Which of 12 crystals that contain arsenic has a density of 5.14 g/cm³, within 0.06 g/cm³? The density is calculated with PBEsol in the unnamed plane-wave code, one candidate at a time. The following table gives the known mean atomic mass for every candidate.

| candidate | structure | mean atomic mass (u) |
|---|---|---|
| Al2In2SbAs5 | R3m | 78 |
| In4SbAs3 | P-43m | 101 |
| ZnGaAsS | R3m | 61 |
| In6Sb2AsP3 | P3m1 | 92 |
| TiAs | NiAs type | 61 |
| Ga8As7P | P3m1 | 70 |
| ZnAlGaSiAs4 | I-4 | 61 |
| GaAsO4 | P3_121 | 35 |
| Y2AsTe | R-3m | 95 |
| Ag5AsBr2 | R-3m | 97 |
| Ga4BiSbAs2 | Pmm2 | 95 |
| Ga7As6P | R3m | 69 |

Earlier results hold a useful trend for crystals that contain arsenic. Their densities mostly rise with their mean atomic masses, so a higher mean atomic mass points to a higher density, and this guides the choice. The first candidate is Y2AsTe, with a density of 6.09 g/cm³. The value exceeds the target. A crystal with a lower mean atomic mass is next, Ga7As6P with 69 u, and it gives 5.16 g/cm³. That meets the tolerance. The search ends here after two runs.